Target: volume per atom of Ta4N5 (I4/m) equal to 11.335 Å³, within 0.030 Å³. The biaxial strain in the (110) plane needed is found from PBEsol calculations in VASP 6.6.1. Calculations can be carried out at -2, -1, 0, +1 and +2 % and at no other settings.

At 0 %, 11.035 Å³ is obtained. Because stretching a crystal usually gives it more volume, and the value obtained so far is too low, the search was moved to +1 %. This run gave 11.188 Å³. The linear estimate is about +2.0 %. Nearest setting: +2 %. Result: 11.342 Å³. This is within the tolerance, and the search ends.

All runs are collected below in the order performed.

| strain (%) | volume per atom (Å³) |
|---|---|
| 0 | 11.035 |
| 1 | 11.188 |
| 2 | 11.342 |